At which biaxial strain in the (001) plane does the mean nearest-neighbour distance of SrHfO3 (I4/mcm) reach 2.1679 Å, to within 0.0010 Å? Calculations with PBEsol in the unnamed code answer the question. The available runs cover -2.25, -1.5, -0.75 and 0 % and nothing in between.

Starting from -1.5 %, the calculation gives 2.1601 Å.

So far the result is too low, and stretching a crystal usually moves its atoms apart. That points the search toward -0.75 %, where the value becomes 2.1673 Å. This lies close enough to the target to end the search.